The goal here is to find, among 8 crystals of space group R3m that contain sulfur, one with a band gap of 1.70 eV, within 0.07 eV. Candidates were calculated one after another with PBE+D3(BJ) in SIESTA 5.4.2. For each candidate the mean atomic mass is already known. It is listed here.

```json
[
  {"candidate": "In2SeS", "mean atomic mass (u)": 85},
  {"candidate": "Mg4CdS5", "mean atomic mass (u)": 37},
  {"candidate": "GaInSeS", "mean atomic mass (u)": 74},
  {"candidate": "MgS", "mean atomic mass (u)": 28},
  {"candidate": "ZnS", "mean atomic mass (u)": 49},
  {"candidate": "Ga2SeS", "mean atomic mass (u)": 63},
  {"candidate": "CdZnS2", "mean atomic mass (u)": 60},
  {"candidate": "CdS", "mean atomic mass (u)": 72}
]
```

Earlier data on crystals of space group R3m that contain sulfur point the way here. Those with a higher mean atomic mass mostly show a smaller band gap.

The first candidate is Mg4CdS5, whose band gap comes out at 2.44 eV. Since the value is too high, the next candidate should have a higher mean atomic mass. That is ZnS, at 49 u, and it yields 2.40 eV. The result lies above the target. We therefore moved to a higher mean atomic mass and tried Ga2SeS (63 u), which gives 1.09 eV. The last two results, joined by a straight line, suggest a mean atomic mass of about 56 u. The nearest candidate still available is CdZnS2 at 60 u. It gives 1.50 eV. No match found. The guiding rule and the data gathered point to a mean atomic mass from 49 u to 60 u, and none of the remaining candidates has one in that interval. Closest so far: CdZnS2, with 1.50 eV.